# Which of the crystals of space group Pmmm reaches the wanted Debye temperature

Calculations with MACE-MPA-0 in MACE are used to find which of 10 crystals of space group Pmmm has a Debye temperature of 269 K. Candidates are taken one by one, and a deviation of up to 10 K is accepted. Known values of the volume per atom, from earlier calculations, are listed for each candidate below.

| candidate | volume per atom (Å³) |
|---|---|
| NbCoIrRu | 14.123 |
| KMgHBr2 | 23.911 |
| YSc3In2N6 | 12.553 |
| CoNiSiGe | 11.667 |
| HfSi2GeO8 | 9.650 |
| MnFeNiPt | 13.113 |
| Fe2CoNi3Pt2 | 12.577 |
| Co2Ni4PdPt | 12.245 |
| FeCoNi2 | 11.211 |
| MnFeNiCu | 12.044 |

The search relies on a trend seen in earlier results for crystals of space group Pmmm. Those with a larger volume per atom mostly have a lower Debye temperature. NbCoIrRu is calculated first. The result is 428 K. That is too high, so the next candidate has a larger volume per atom: KMgHBr2, with 23.911 Å³. It gives 272 K. This crystal meets the target, which ends the search after two runs.